Which of 12 films with (110) faces has an electron affinity of 3.4 eV, to within 0.1 eV? We calculate the electron affinity for one candidate at a time, using PBE+D3 in VASP. Before these calculations, the crystal structures were relaxed with a different method, PBE.

Earlier calculations give the band gap for every candidate, as shown here.

| candidate | crystal structure | film | band gap (eV) |
|---|---|---|---|
| InSb(110) | zinc blende | 7.0 Å | 0.327 |
| GaCuSe2(110) | I-42d | 8.0 Å | 0.990 |
| SiC(110) | zinc blende | 6.2 Å, H-capped | 2.457 |
| NaS2(110) | I-42d | 6.9 Å | 1.992 |
| SiCO4(110) | C222_1 | 9.0 Å | 4.703 |
| CuBr(110) | zinc blende | 12.1 Å | 1.162 |
| InCuSe2(110) | I-42d | 8.3 Å | 0.612 |
| SiO2(110) | C222_1 | 13.1 Å | 1.584 |
| CuInS2(110) | I-42d | 9.9 Å | 0.608 |
| RbKCl2(110) | P4/mmm | 19.7 Å | 4.764 |
| MgZnO2(110) | P4/mmm | 8.6 Å | 1.177 |
| CdO(110) | zinc blende | 10.9 Å | 0.484 |

A helpful pattern from earlier results on films with (110) faces is that a larger band gap usually comes with a smaller electron affinity. We follow it when choosing. The first candidate is CuInS2(110). Its electron affinity comes out as 4.5 eV. Too high. Following the rule of thumb, we move to a larger band gap and try NaS2(110) (1.992 eV), which gives 3.3 eV. That is close enough to the target of 3.4 eV, so the search ends with this crystal.